The objective was a surface energy of 2.534 J/m² (tolerance 0.001 J/m²) for HfPdSi (Pnma), adjusted through the thickness of a film with (001) faces. Runs were done in VASP with r2SCAN. The available runs covered 3.8, 7.5, 11.3 and 15.1 Å, and nothing in between or beyond.

At 15.1 Å, the initial run yielded 2.536 J/m².
The initial setting was at one end of the range, and the result was too high. All remaining candidates lay on one side of it. The next run used 11.3 Å and gave 2.534 J/m².
The tolerance was met, and the search ended here.